We want the density of TlS (I4/mcm) to come to 6.763 g/cm³, within 0.100 g/cm³, and ask which share of Tl replaced by In achieves this. The answer comes from r2SCAN calculations in the unnamed code. We can carry out runs at 0, 25, 50, 75 and 100 % and at no other settings.

The search opens with a run at 50 %, which gives 6.077 g/cm³. This is too low, and a single run does not tell us which way to go. A second run at 25 % gives 6.717 g/cm³. The search is finished, since this value is close enough to 6.763 g/cm³. It took two runs.